Selecting by elastic constant C44 among crystals of space group P3m1 that contain nitrogen

My question here is which of 14 crystals of space group P3m1 that contain nitrogen reaches an elastic constant C44 of 49.74 GPa, with a tolerance of 3.00 GPa. I answered it by calculating candidates one after another with PBE in VASP 6.6.1. Earlier calculations provide the volume per atom of every candidate, and I collect them here.

```
candidate   volume per atom (Å³)
HgSiBiN                     23.8
Al2GaBN4                     9.8
GaInN2                      13.9
AlBN2                        8.4
ScInPN                      19.8
InBPN                       14.1
HgSiSbN                     22.3
Ga3As2N                     19.6
Sc2AlInN4                   13.9
ZnSiN2                      10.8
AlCuNCl                     14.2
HgSiPN                      17.7
ScAl3In2N6                  13.0
HgSiAsN                     19.4
```

My choice is guided by earlier results for crystals of space group P3m1 that contain nitrogen, in which those with a larger volume per atom mostly show a lower elastic constant C44.

I began with GaInN2, for which the elastic constant C44 comes out as 59.04 GPa. Since the value exceeds the target, the next candidate should have a larger volume per atom. I chose AlCuNCl (14.2 Å³) and obtained 17.65 GPa. This is too low, so I turned to a crystal with a smaller volume per atom: InBPN, whose volume per atom is 14.1 Å³. It gives 48.03 GPa. That matches the target of 49.74 GPa, and the search among the crystals is complete.